Dependence of the density of Si3SnC4 (P3m1) on biaxial strain in the (0001) plane

A target density of 4.299 g/cm³ for Si3SnC4 (P3m1), within 0.010 g/cm³, is approached by varying the biaxial strain in the (0001) plane, with each run computed using PBE in VASP. Only the settings 0, +0.75, +1.5 and +2.25 % were accessible to the calculations.

The first run, at +0.75 %, gives 4.325 g/cm³. Because stretching a crystal usually lowers its density and the current value was too high, +2.25 % was chosen for the next run, giving 4.213 g/cm³.

As the target falls between the values obtained at +0.75 % and +2.25 %, the setting +1.5 % is examined, giving 4.269 g/cm³. No setting meets the tolerance. The neighbouring settings +0.75 % and +1.5 % give results either side of the target of 4.299 g/cm³, but neither lies close enough. The nearer is +0.75 %, with 4.325 g/cm³, and a straight line between the two results reaches 4.299 g/cm³ at about +1.10 %.